**KZnF3 (cubic perovskite): setting the minimum direct gap by changing the strain along [001] under uniaxial stress**

At which strain along [001] under uniaxial stress does the minimum direct gap of KZnF3 (cubic perovskite) reach 9.023 eV, within 0.004 eV? Calculations with G0W0@PBE in ABINIT answer this. Relaxation of the structures was done earlier, with r2SCAN. Only the values -2.25, -1.5, -0.75 and 0 % can be sampled in the calculations.

The first run, at -1.5 %, gives 8.984 eV.

The value is too low. With one run, the direction is not yet known. A second run at -2.25 % gives 9.021 eV.

This is within the tolerance of the target. The search ends here.